## Search over pressure for a wanted volume per atom of In2Te3 (R-3m)

Calculations with r2SCAN+D3(BJ) in VASP were used to find the pressure at which In2Te3 (R-3m) has a volume per atom of 30.031 Å³, within 0.080 Å³. No runs can be made at settings other than 0, 0.5, 1 and 2 GPa.

At 0 GPa, the first run gave 30.849 Å³.

It is known that pressure lowers the volume per atom. With the current value too high, the search was therefore moved to 1 GPa, where 30.004 Å³ was found.

This lies within the tolerance, and the search was stopped after two runs.

By interpolation between the runs, exactly 30.031 Å³ would be reached at about 0.968 GPa.